Adjusting the thickness of a film with (010) faces to reach a wanted electron affinity in MgZn2O3 (Imm2)

The task is to find the thickness of a film with (010) faces that brings the electron affinity of MgZn2O3 (Imm2) to 4.00 eV, within 0.03 eV. Each run is a calculation with PBE in VASP. Runs are possible only at the settings 4.9, 9.8, 14.7 and 19.6 Å.

A first calculation at 19.6 Å yields 4.63 eV. The first setting lies at the end of the range. Its value is too high. So the search continues on the one side that is left, with 9.8 Å. This gives 4.40 eV. We keep going in the same direction, to 4.9 Å. The value there is 4.01 eV. The value matches the target within the tolerance. The search is complete after three runs.

All runs from this exercise are collected in the following table. The order is the order of calculation.

```json
[
  {"thickness (Å)": 19.6, "electron affinity (eV)": 4.63},
  {"thickness (Å)": 9.8, "electron affinity (eV)": 4.40},
  {"thickness (Å)": 4.9, "electron affinity (eV)": 4.01}
]
```